## Locating a target density among crystals of four elements

The search concerns 13 crystals of four elements, of which one with a density of 4.48 g/cm³ (within 0.20 g/cm³) is wanted. Each density is calculated separately with r2SCAN+rVV10+SOC in the unnamed code.

Values of the mean atomic mass are known for all candidates and are summarised below.

| candidate | structure | mean atomic mass (u) |
|---|---|---|
| KMg2GaS4 | I-42m | 35.71 |
| InGe2BiS5 | P3m1 | 69.93 |
| GeBi2Sb2Te7 | P3m1 | 135.61 |
| YSc2Al2N5 | Imm2 | 30.28 |
| InGe2SbS5 | P3m1 | 60.24 |
| InBiTe2Se | R3m | 131.59 |
| CdPbPF | P4/nmm | 92.40 |
| MgBeSi2As4 | I-4 | 48.65 |
| InSbTe2Se | R3m | 114.15 |
| PbBi2Te2S2 | R-3m | 134.93 |
| BiSbTe2S | R3m | 123.60 |
| PbH9C3Cl | P2_1/m | 20.55 |
| TiSi8SnC10 | R3m | 25.57 |

Among crystals of four elements, a higher density is mostly seen where the mean atomic mass is higher, according to earlier results. This guides the selection.

InSbTe2Se is calculated first and yields 6.29 g/cm³.

The value lies above the target. The next candidate, InGe2BiS5, has a lower mean atomic mass (69.93 u) and yields 5.18 g/cm³.

The last two results, joined by a straight line, suggest a mean atomic mass of about 42.04 u. Among those left, KMg2GaS4 (35.71 u) is closest, and it gives 2.61 g/cm³.

A mean atomic mass of about 60.61 u is estimated for the target by a straight line through the last two points. InGe2SbS5, with 60.24 u, comes nearest and yields 4.52 g/cm³.

This crystal matches the target of 4.48 g/cm³, and the search is stopped.